The search covers 11 crystals that contain aluminium. Maximum zone-centre phonon frequency without LO shift is calculated successively with PW91 in GPAW 26.7.0 until a value within 10.00 cm⁻¹ of 609.74 cm⁻¹ is found. Table: volume per atom per candidate, from earlier calculations.

```json
[
  {"candidate": "Al2GaInP4 (P3m1)", "volume per atom (Å³)": 22.228},
  {"candidate": "Al2Pt (antifluorite)", "volume per atom (Å³)": 17.549},
  {"candidate": "ScAlN2 (P4/mmm)", "volume per atom (Å³)": 10.131},
  {"candidate": "GaAlN2 (P4/mmm)", "volume per atom (Å³)": 9.191},
  {"candidate": "AlPt (CsCl type)", "volume per atom (Å³)": 14.810},
  {"candidate": "GaAlN2 (R3m)", "volume per atom (Å³)": 11.394},
  {"candidate": "InAlN2 (P4/mmm)", "volume per atom (Å³)": 10.981},
  {"candidate": "AlNi (CsCl type)", "volume per atom (Å³)": 12.111},
  {"candidate": "AlNi2W (Heusler)", "volume per atom (Å³)": 12.918},
  {"candidate": "TiAlNi2 (Heusler)", "volume per atom (Å³)": 12.807},
  {"candidate": "AlBAs2 (R3m)", "volume per atom (Å³)": 18.680}
]
```

For crystals that contain aluminium, earlier results indicate that the maximum zone-centre phonon frequency without LO shift is mostly lower where the volume per atom is larger. Candidates are selected accordingly.

The first candidate is Al2GaInP4. Its maximum zone-centre phonon frequency without LO shift is 431.87 cm⁻¹. The result falls short of the target. The next choice, Al2Pt, has a smaller volume per atom of 17.549 Å³ and gives 284.87 cm⁻¹. With Al2Pt, the search moved away from the target, showing that volume per atom is not all that counts. Since the value is below the target, ScAlN2 is chosen for its smaller volume per atom (10.131 Å³). Result: 621.42 cm⁻¹. Linear estimate from the last two results: volume per atom ≈ 10.388 Å³. Nearest remaining candidate: InAlN2 (10.981 Å³), result 610.04 cm⁻¹. This crystal is the one that was looked for.